The following question is considered: at which biaxial strain in the (110) plane is an in-plane stress of 1.6 GPa obtained for ScNbSn4 (I422), within 0.2 GPa? It is answered by calculations with MACE-MPA-0 in MACE. The settings open to calculation are restricted to -1.5, -0.75, +0.75 and +1.5 %.

A value of -0.8 GPa results from the first run, at -0.75 %.

The value obtained so far is too low. Since more stretching needs more tensile stress, the next run is made at +0.75 %, which gives 0.8 GPa.

A straight line drawn through the last two points meets the target at about +1.50 %. The next run is carried out at the nearest available setting, +1.5 %, with the result 1.5 GPa.

With this result the target of 1.6 GPa is reached within the tolerance, and the search is ended.